**Searching crystals of space group I4/mmm that contain oxygen for a target maximum zone-centre phonon frequency without LO shift**

Using the unnamed code at the PBEsol level, I search 16 crystals of space group I4/mmm that contain oxygen for a maximum zone-centre phonon frequency without LO shift of 440.84 cm⁻¹, with a tolerance of 30.00 cm⁻¹, calculating one candidate at a time.

For each candidate, earlier calculations provide the bulk modulus, which I list below.

```
candidate     bulk modulus (GPa)
Sr2AlO4                      122
Ba2Ca3As2O2                   48
Ba3Au2O6                     103
Sr3Al2O6                     131
K2La2Si3O10                  122
Ba2Fe2H2Se2O                  59
K2Na2I2O                      18
Ba3Ga2O6                     107
Ca4P2O                        66
Ca4Bi2O                       49
Ba3Sc2O6                     103
KCuO                          34
Ba8As4H2O                     40
Na2La2Si3O10                 156
Ca4As2O                       62
Sr2SiO4                      139
```

In earlier results for crystals of space group I4/mmm that contain oxygen, candidates with a higher bulk modulus mostly showed a higher maximum zone-centre phonon frequency without LO shift. I choose the next candidate accordingly. A first calculation for Ba3Sc2O6 yields 629.72 cm⁻¹. Since the value is too high, the next candidate should have a lower bulk modulus. I take Ca4P2O (66 GPa), which yields 458.86 cm⁻¹. This crystal is the one sought, as its value is close enough to 440.84 cm⁻¹ to meet the tolerance.